### The bulk modulus of ZrTe (WC type) as a function of share of Te replaced by S

For ZrTe (WC type), we seek the share of Te replaced by S at which the bulk modulus comes to 104 GPa within 2 GPa, using PET-MAD-S 1.6 calculations in UPET 0.3.1. Calculations are available only at 0, 33.3, 66.7 and 100 %, so the answer must be chosen from these settings.

At 100 %, the starting point, the result is 128 GPa. The opening run, at the outermost setting, returned a value that is too high. The remaining candidates all lie on one side of it, so 66.7 % follows, with a result of 119 GPa. A straight line through the last two runs reaches the target near 11 %. The nearest available setting, 0 %, gives 91 GPa. The last two points, joined by a straight line, meet the target at roughly 31 %. The closest available setting is 33.3 %, with a result of 104 GPa. The target of 104 GPa is thereby reached within the tolerance, after four runs in total.

A complete list of the runs, in the order they were made, appears in the table below.

| share replaced (%) | bulk modulus (GPa) |
|---|---|
| 100 | 128 |
| 66.7 | 119 |
| 0 | 91 |
| 33.3 | 104 |